Runs with PBE in VASP determine at which biaxial strain in the (10-10) plane the minimum optical phonon frequency of Si3Ge (P3m1) equals 77.7 cm⁻¹, within 0.8 cm⁻¹. We can run calculations only at -2, -1, 0, +1 and +2 %.

We start at 0 % and obtain 87.9 cm⁻¹. To find the direction after a result above the target, we run at +1 % and obtain 90.5 cm⁻¹. Since the last step led away from the target, the next run goes to the opposite side, at -2 %, and returns 77.4 cm⁻¹. The target of 77.7 cm⁻¹ is met within the tolerance, so no further run is needed.